Target formation energy: a search among crystals that contain tungsten

Which of these 11 crystals that contain tungsten has a formation energy of −0.5381 eV/atom, to within 0.0200 eV/atom? We find out by calculating candidates one after another with MACE-MPA-0 in MACE.

The volume per atom for each candidate is already known from earlier calculations:

```
candidate	structure	volume per atom (Å³)
W3MoSi8	C2/m	13.520
VWSi3Ge	Amm2	13.563
Ru2W2Si7Ge	Pm	13.426
WMoSbAsP2	Pm	17.056
TaWB2	R-3m	11.640
W2MoSi6	C222	13.411
ZrNb2WN4	P3m1	11.051
Fe7W	Im-3m	12.121
TiVWGe6	P2	15.343
TaW2N3	Cm	10.215
Ti3W4	I4mm	16.331
```

Earlier work on crystals that contain tungsten gives a useful rule of thumb: larger volume per atom, mostly higher formation energy. That is what steers the next pick.

For the first candidate, WMoSbAsP2, the formation energy is −0.1309 eV/atom.

Above target, so on to VWSi3Ge, where the volume per atom is smaller (13.563 Å³). It gives −0.2945 eV/atom.

That is too high, so we move to a crystal with a smaller volume per atom: Fe7W, at 12.121 Å³. It gives 0.0494 eV/atom.

The result for Fe7W moved away from the target, against the rule of thumb, so volume per atom is clearly not the whole story. We carry on. Since the value is too high, we try TaW2N3, which has a smaller volume per atom of 10.215 Å³. Result: −0.5255 eV/atom.

The search is done, since this crystal is the match. Total: four runs.